Calculations with PBE in CP2K determine the strain along [11-20] under uniaxial stress at which the volume per atom of K6ZnS4 (P6_3mc) comes to 29.886 Å³, within 0.020 Å³. The accessible settings are limited to -1.5, -0.75, 0, +0.75 and +1.5 %.

At 0 %, the first result is 29.687 Å³. The value so far is too low. Since stretching a crystal usually gives it more volume, the next setting is +1.5 %, which gives 29.882 Å³. The target 29.886 Å³ is met within the tolerance, which ends the search after two runs.